Using B3PW91 in PySCF, we calculate the band gap of 10 crystals that contain cadmium one by one until a value of 1.94 eV, within 0.05 eV, is found. The atomic positions and cell shapes had already been relaxed with r2SCAN before the present calculations.

Before the search begins, the mean atomic mass is known for all candidates. The values are listed below.

| candidate | mean atomic mass (u) |
|---|---|
| Cd4Te3S (P-43m) | 108.1 |
| K4CdAsP (R3m) | 53.5 |
| Cd4TeS3 (P-43m) | 84.2 |
| Cd4TeSe3 (P3m1) | 101.8 |
| Cd2Hg2SeS3 (P3m1) | 100.1 |
| Cd2TeS (P-4m2) | 96.1 |
| K4CdP2 (R-3m) | 47.2 |
| CdS (wurtzite) | 72.2 |
| CdS (zinc blende) | 72.2 |
| CdTe (zinc blende) | 120.0 |

For crystals that contain cadmium, earlier results indicate that the band gap is mostly smaller where the mean atomic mass is higher. The choice of candidates follows this trend.

We begin with Cd2Hg2SeS3, whose band gap comes out at 0.86 eV. Since the value is too low, we choose K4CdP2, which has a lower mean atomic mass of 47.2 u. The calculation yields 1.96 eV. This value lies within the tolerance of the target, so this crystal is the one we were looking for.